The question here is which volume per atom gives MoS (zinc blende) a band gap of 0.33 eV, within 0.05 eV. It is answered by a series of PBE calculations in VASP 6.6.1. Calculations are available only at the settings 18.975, 26.346, 27.4 and 31.089 Å³.

The search begins at 18.975 Å³, where the result is 0.00 eV.
The result of the first run, made at an end of the range, is too low. Only settings on one side are left, and 27.4 Å³ comes next, giving 0.52 eV.
A straight line through the last two runs reaches the target at about 24.3 Å³. The nearest available setting is 26.346 Å³, which gives 0.35 eV.
This is close enough to the target of 0.33 eV, and the search stops.